# Biaxial strain in the (0001) plane required for a given electron–phonon coupling constant of Ti (hcp)

Problem: find the biaxial strain in the (0001) plane at which the electron–phonon coupling constant of Ti (hcp) reaches 0.556 within 0.006. The electron–phonon coupling constant is calculated with PBEsol in the unnamed code. Runs can be performed at -2.4, -1.6, -0.8 and 0 %, and at no other setting.

At 0 % the calculation yields 0.651. An extreme setting was used first and gave a value above the target. The search is thus confined to the settings on the opposite side, of which -1.6 % is taken next. It yields 0.536. The runs at -1.6 % and 0 % bracket the target, so -0.8 %, lying between them, is calculated next and gives 0.558. With this result the target of 0.556 is reached within the tolerance, and the search stops. An interpolation between the runs puts the setting that gives exactly 0.556 near -0.873 %.